Calculations with PBE+D3, run in SIESTA, were used to find the strain along [001] under uniaxial stress that brings the band gap of Cs2AgSbCl6 (Fm-3m) to 1.23 eV, allowing a deviation of 0.01 eV. The geometries are taken from an earlier relaxation carried out with PBE. For this question the available runs cover -3, -2, -1 and 0 % only.

The opening run is made at 0 % and comes out at 1.41 eV. Too high at the extreme setting, so the next run moves inward. At −1 % the result is 1.34 eV.

By a linear estimate from the last two runs, the target should lie near −2.6 %. Using the closest available setting, −3 %, gives 1.23 eV. With this the result falls inside the tolerance, so no further runs are needed.